Which crystal has an ionisation energy of 5.01 eV, within 0.05 eV? There are 12 films with (11-20) faces to choose from. We calculate the ionisation energy for one at a time, with PBEsol in VASP. The table lists the band gap for each candidate. These values come from earlier calculations.

```
candidate,crystal structure,film,band gap (eV)
Li2TaSbO6(11-20),R-3,5.2 Å,2.588
MgZn3O4(11-20),P3m1,4.9 Å,1.875
MgZn2O3(11-20),P3m1,6.5 Å,1.818
LiInTe2(11-20),P3m1,9.0 Å,1.090
Al4GaSb3P2(11-20),R3m,8.3 Å,0.744
AlInP2(11-20),R3m,10.0 Å,1.013
AlGaIn2O6(11-20),R-3,5.3 Å,1.545
Al4InP5(11-20),R3m,7.8 Å,1.294
Al2GaInP4(11-20),R3m,7.9 Å,1.293
ZnS(11-20),R3m,5.7 Å,2.666
GaIn4Sb3As2(11-20),R3m,6.7 Å,0.194
TaCuO3(11-20),R-3c,7.8 Å,1.357
```

To choose, we look at earlier results for films with (11-20) faces. There, a higher ionisation energy mostly goes with a larger band gap. First we calculate MgZn3O4(11-20). This gives 5.84 eV. This is too high. So we pick a crystal with a smaller band gap: Al4GaSb3P2(11-20), with 0.744 eV. It gives 5.02 eV. This crystal meets the target of 5.01 eV. We stop after two runs.